# Searching crystals of two elements for a given transverse speed of sound

The task is to find, among 10 crystals of two elements, one with a transverse speed of sound of 1.05 km/s, within 0.09 km/s. Candidates are calculated one by one with PET-MAD-S 1.6 in UPET.

Known beforehand: the mean atomic mass of every candidate.

| candidate | structure | mean atomic mass (u) |
|---|---|---|
| ZrV2 | cubic Laves | 64.37 |
| InAu5 | R32 | 183.28 |
| MoP | I4_1md | 63.46 |
| NbAl5 | P-3m1 | 37.97 |
| ZrAl | P4/mmm | 59.10 |
| ScC | rock salt | 28.48 |
| NbN | I4_1md | 53.46 |
| LaP | rock salt | 84.94 |
| RuGe2 | I4/mcm | 82.11 |
| Al7Ag | Cmmm | 37.09 |

The choice rests on earlier results for crystals of two elements. In these, the transverse speed of sound mostly falls as the mean atomic mass rises. For RuGe2, the first candidate, the calculation gives 2.67 km/s. The result is above the target. So the next pick is InAu5, with a higher mean atomic mass of 183.28 u. It gives 1.06 km/s. InAu5 reaches the target with 1.06 km/s.